There are 9 crystals that contain strontium to choose from, and the goal is a transverse speed of sound of 1.834 km/s within 0.080 km/s. Candidates are calculated in turn with MACE-MPA-0 in MACE 0.3.16.

Here is the volume per atom of each candidate, taken from earlier calculations:

| candidate | structure | volume per atom (Å³) |
|---|---|---|
| Sr2ZrRuO6 | P4/mmm | 13.78 |
| BaSrHfGeO6 | F-43m | 13.07 |
| BaSr3Cu4O8 | Cm | 15.38 |
| SrHfS3 | cubic perovskite | 24.48 |
| SrZn2SbAs | P3m1 | 25.47 |
| Sr2HfSnO6 | P4/m | 13.82 |
| SrRuO3 | C2/m | 13.24 |
| Sr3ZrTiRuO9 | P3m1 | 13.19 |
| SrCdAg4O4 | C2 | 19.18 |

Among crystals that contain strontium, a larger volume per atom has mostly gone with a lower transverse speed of sound in earlier results, so the next candidate is chosen accordingly.

First up is Sr2ZrRuO6. Its transverse speed of sound comes out at 3.643 km/s. The last result lies above the target. Going to a larger volume per atom, the choice is SrHfS3 with 24.48 Å³, giving 2.764 km/s. Too high. The next candidate is SrZn2SbAs, whose volume per atom is larger at 25.47 Å³, and it gives 1.842 km/s. That matches the target within the tolerance, so the search stops with this crystal.